## Mean nearest-neighbour distance of HgPbSe2 (P-4m2) as a function of share of Se replaced by Te

The question is this. At what share of Se replaced by Te does the mean nearest-neighbour distance of HgPbSe2 (P-4m2) reach 2.7945 Å, within 0.0070 Å? We answer it with r2SCAN calculations in GPAW. Only a fixed set of settings is allowed: 0, 25, 50, 75 and 100 %.

At 100 %, the starting point, the value is 2.9391 Å. Starting at an extreme setting gave a value that was too high. Only one direction is now open. The next run uses 75 % and returns 2.8364 Å.

Closer, but not there yet. Going further, to 50 %, gives 2.8146 Å. From the last two runs, a linear estimate gives roughly 27 %. The closest setting we can use is 25 %. There the value is 2.7819 Å. Here no setting is good enough. The target, 2.7945 Å, lies between the results for 25 % and 50 %, which are neighbours. Both are outside the tolerance. Of the two, 25 % comes closest with 2.7819 Å. Interpolating linearly, the target would be reached at about 35 %.

All of these runs are collected in the following table. They appear in the order they were carried out.

```
share replaced (%)  mean nearest-neighbour distance (Å)
100                                              2.9391
75                                               2.8364
50                                               2.8146
25                                               2.7819
```